Exercise: finding a wanted effective electron mass among crystals of three elements

Our target is an effective electron mass of 0.410 mₑ, with a tolerance of 0.020 mₑ. The candidates are 13 crystals of three elements. We compute their effective electron masses one by one with PBE+D3(BJ) in GPAW. All crystal structures had been optimized with PBE before the calculations. Before starting, we collect the minimum direct gap of each candidate. These results come from earlier calculations and appear in the table below.

```
candidate,structure,minimum direct gap (eV)
Mg4Te3Se,P3m1,1.972
Rb2BrF,P4/mbm,3.588
Si2GeO6,C2,4.789
Cu2ICl,Pmc2_1,0.525
AlGa3O6,R3,3.178
Al2B3Sb5,C2,1.301
Mg3ZnO4,Cmmm,3.237
AlPO4,P6_3mc,5.356
MgZnSe2,P3m1,1.536
Al2AsP,R3m,2.100
MgZn3Se4,Cm,1.399
MgZn3S4,Cm,2.250
Zn4Te3Se,P3m1,0.600
```

Among crystals of three elements, a larger minimum direct gap mostly goes with a larger effective electron mass. This is known from earlier results. It helps us choose the next candidate.

A first calculation for AlGa3O6 yields an effective electron mass of 0.258 mₑ.

This is too low. So we choose a crystal with a larger minimum direct gap: Si2GeO6, with 4.789 eV. It gives 0.543 mₑ.

A straight line through the last two results puts the target at a minimum direct gap of about 4.037 eV. Of the remaining crystals, Rb2BrF comes nearest, with 3.588 eV. It gives 0.415 mₑ.

This lies within the tolerance. The search therefore stops at this crystal.